Target: a transverse strain of −1.18 % for PtSn2 (fluorite), within 0.10 %. The setting varied is strain along [111] under uniaxial stress, and each run uses PBEsol in VASP 6.6.1. Runs can be performed only at -3, -1.5, +1.5 and +3 %.

The first run, at −3 %, gives 1.09 %. +1.5 % is chosen next because the value is too high and a crystal that is stretched in one direction usually shrinks across it. It gives −0.59 %.

By a linear estimate the target lies at about +3.1 %. The nearest setting is +3 %, and it returns −1.18 %. The result is close enough to the target, and no further runs are needed.